We search for the strain along [0001] under uniaxial stress that gives ScAlO3 (R3c) a density of 4.12 g/cm³ within 0.01 g/cm³. The density is calculated with PBEsol in VASP 6.6.1. Only the settings -3.6, -2.4, -1.2 and 0 % are available for calculation.

A first calculation at 0 % gives 4.08 g/cm³. The search has so far given a value that is too low. We used the fact that stretching a crystal usually lowers its density to choose the next setting. That setting is −1.2 %. The result is 4.12 g/cm³. This result matches the target of 4.12 g/cm³ within the tolerance. The search ends here, after two runs.